## A search among crystals that contain indium for a prescribed shear modulus

The task is to identify which of 13 crystals that contain indium has a shear modulus of 34 GPa, within 3 GPa. The shear modulus is calculated with PET-OMAD-S in UPET, one candidate at a time. Values of the volume per atom from earlier calculations are listed below for all candidates.

```json
[
  {"candidate": "Al3InP4 (Pm)", "volume per atom (Å³)": 21.595},
  {"candidate": "CsInS2 (I-42d)", "volume per atom (Å³)": 31.316},
  {"candidate": "Y6InPbC2 (P4/mmm)", "volume per atom (Å³)": 22.985},
  {"candidate": "AlGaIn2Sb2As2 (Pc)", "volume per atom (Å³)": 28.464},
  {"candidate": "Ga4In2As3P3 (Cm)", "volume per atom (Å³)": 23.085},
  {"candidate": "Sc2GaIn2N5 (R-3m)", "volume per atom (Å³)": 11.355},
  {"candidate": "YAlIn2N4 (Pm)", "volume per atom (Å³)": 14.570},
  {"candidate": "YIn2N3 (Immm)", "volume per atom (Å³)": 13.166},
  {"candidate": "GaInSb2 (F-43m)", "volume per atom (Å³)": 31.581},
  {"candidate": "AlInS3 (R-3)", "volume per atom (Å³)": 19.433},
  {"candidate": "Sc3Ga2InN6 (C2/m)", "volume per atom (Å³)": 10.834},
  {"candidate": "GaIn2Sb2As (Imm2)", "volume per atom (Å³)": 30.268},
  {"candidate": "Sc3InN4 (Pm-3m)", "volume per atom (Å³)": 11.530}
]
```

For crystals that contain indium, earlier results indicate that the shear modulus is mostly lower where the volume per atom is larger. This trend is used to choose the next candidate. The first candidate is GaInSb2, with a calculated shear modulus of 22 GPa. This is too low, so a crystal with a smaller volume per atom is taken next. The choice is AlGaIn2Sb2As2, with a volume per atom of 28.464 Å³, and it gives 25 GPa. The last two results, joined by a straight line, point to a volume per atom of about 19.113 Å³. Calculation for the nearest remaining candidate, AlInS3 with 19.433 Å³, returns 36 GPa. The search among the crystals is therefore complete, with this crystal meeting the target of 34 GPa.